I want to find which of 9 films that contain gallium has an ionisation energy of 5.27 eV, within 0.04 eV. I calculate the ionisation energy for one candidate at a time with vdW-DF in SIESTA. I used structures relaxed beforehand with PBE.

From earlier calculations I already have the band gap of each candidate:

```
candidate          crystal structure                    film  band gap (eV)
Ga2In3As4P(11-20)                R3m                   6.3 Å           0.64
Al6Ga4Sb5As5(100)                  –  8 Å, Sb at the surface           0.76
AgGaS2(110)                    I-42d                   8.2 Å           1.76
Ga2SbP(11-20)                    R3m                   4.1 Å           1.53
AlGa4As5(010)                     Cm                   6.1 Å           0.49
Al3Ga2As5(100)                     –  8 Å, As at the surface           1.35
Al6Ga4As5P5(100)                   –   8 Å, P at the surface           1.42
AlGaO3(100)                     C2/m                  11.8 Å           3.07
GaN(110)                 zinc blende                   9.6 Å           1.55
```

Previous results for films that contain gallium link a larger band gap with a higher ionisation energy in most cases, and I choose the next candidate with that in mind.

1. Candidate 1 is Al6Ga4As5P5(100). Result: 5.44 eV.
2. That is too high, so next is a crystal with a smaller band gap: Al6Ga4Sb5As5(100), at 0.76 eV. It gives 4.55 eV.
3. A straight line through the last two results puts the target at a band gap of about 1.29 eV. Among those left, Al3Ga2As5(100) comes nearest (1.35 eV), and it gives 5.26 eV.

The result for Al3Ga2As5(100), 5.26 eV, is close enough to 5.27 eV. That took three runs.